Setting strain along [0001] under uniaxial stress to reach a chosen mean nearest-neighbour distance in Al4InP5 (R3m)

This brief records a search for the strain along [0001] under uniaxial stress that brings the mean nearest-neighbour distance of Al4InP5 (R3m) to 2.3897 Å, to within 0.0008 Å, using PET-OMat-S as implemented in UPET 0.3.1. Calculations are available only at the following settings: -0.5, 0, +0.5 and +1 %.

The search begins at 0 %, which gives 2.3946 Å.

At this stage the result is too high. It is known that stretching a crystal usually moves its atoms apart. The search therefore moves to −0.5 %, where the value is 2.3897 Å.

This meets the target within the tolerance. The search concludes after two runs.